**Which uniaxial strain along z gives Si (diamond) the wanted band gap**

Runs with r2SCAN in the unnamed code determine at which uniaxial strain along z the band gap of Si (diamond) equals 0.76 eV, within 0.01 eV. The search is limited to the settings 0, +0.5, +1, +1.5, +2, +2.5 and +3 %.

The search begins at 0 %, with a result of 0.78 eV. The first run uses a setting at the end of the available range and gives a value that is too high. Only settings on one side remain, so the next run uses +1 %, which gives 0.74 eV. The last two runs, joined by a straight line, point to roughly +0.50 %. At +0.5 %, the nearest available setting, the result is 0.76 eV. That is within the tolerance, which ends the search after three runs.

The following table collects every run from this report in the order of execution.

| strain (%) | band gap (eV) |
|---|---|
| 0 | 0.78 |
| 1 | 0.74 |
| 0.5 | 0.76 |